## Finding the share of Ba replaced by Sr that gives BaTiO3 (R3m) the wanted mean nearest-neighbour distance

Goal: find the share of Ba replaced by Sr at which BaTiO3 (R3m) has a mean nearest-neighbour distance of 2.0637 Å, give or take 0.0004 Å. Method: PBEsol in CP2K. Calculations were possible at 0, 33.3, 66.7 and 100 %, and at no other settings.

First run at 100 %: 2.0725 Å.

The value from the first run is too high, and that run used the end setting of the range. So the only settings worth trying are on the opposite side. With 33.3 % the result is 2.0652 Å.

Good direction, too small a step. At 0 % the result is 2.0636 Å.

That meets the target of 2.0637 Å within the tolerance. The search is finished.

If one wanted exactly 2.0637 Å, interpolation points to about 2.1 %.